Adjusting the lattice parameter c of Rb2SeI3Cl3 (R3m) by varying the pressure

At which pressure does the lattice parameter c of Rb2SeI3Cl3 (R3m) reach 17.1457 Å, within 0.0700 Å? This is answered by calculations with PBEsol in VASP 6.6.1. The possible settings for a run are limited to 0, 2, 4 and 6 GPa, so the answer has to be found among these values.

We begin at 0 GPa, which yields 18.2294 Å.

So far the result is too high. It is known that pressure usually shortens the lattice parameters. The search therefore continues with 4 GPa, and the calculation returns 17.1444 Å.

This value satisfies the tolerance, so the protocol stops at this point.